Which of 11 crystals that contain aluminium has a band gap of 2.836 eV, within 0.100 eV? The band gap is calculated for one candidate at a time with r2SCAN+rVV10 in VASP 6.6.1. The formation energy of each candidate, known from earlier calculations, is listed below.

| candidate | structure | formation energy (eV/atom) |
|---|---|---|
| HfAlIrRu | F-43m | -1.071 |
| Al3SbSeS2 | Cm | -0.382 |
| Al2Ir | I4/mmm | -0.771 |
| LiAlTe2 | P3m1 | -0.698 |
| ThAl2 | P6/mmm | -0.501 |
| LiAlBr4 | P-4m2 | -1.300 |
| NbAlOs2 | Heusler | -0.545 |
| AlBSbN | P3m1 | -0.118 |
| LaLuAl2O6 | P-3m1 | -3.502 |
| YAl3N4 | Pmmm | -1.398 |
| AlInO3 | R3m | -2.638 |

Candidates are selected according to a trend among crystals that contain aluminium: earlier results show that a higher formation energy mostly goes with a smaller band gap. YAl3N4 is taken first and gives 2.084 eV. Since the value is too low, AlInO3 follows, with its lower formation energy of -2.638 eV/atom. The result is 2.889 eV. This crystal is therefore the one sought, and the search ends.